In this exercise we ask at which biaxial strain in the (110) plane the density of Ga4AsPN2 (I-42m) reaches 5.39 g/cm³, within 0.01 g/cm³. We answer the question with PBEsol calculations in VASP 6.6.1. For this task, the runs have been set up at 0, +1, +2 and +3 % and at no other settings.

As a starting point we take +3 %, and the result is 5.19 g/cm³.
Since the value is too low and stretching a crystal usually lowers its density, there is no need to test settings on the other side. The next run, at +2 %, produces 5.27 g/cm³.
Since the last step helped but fell short, we take a further step to +1 %. The result is 5.33 g/cm³.
The linear estimate based on the last two runs is about 0.0 %. Since 0 % is the nearest setting we have, we run there and find 5.40 g/cm³.
This lies within the tolerance of the target, so the search ends here.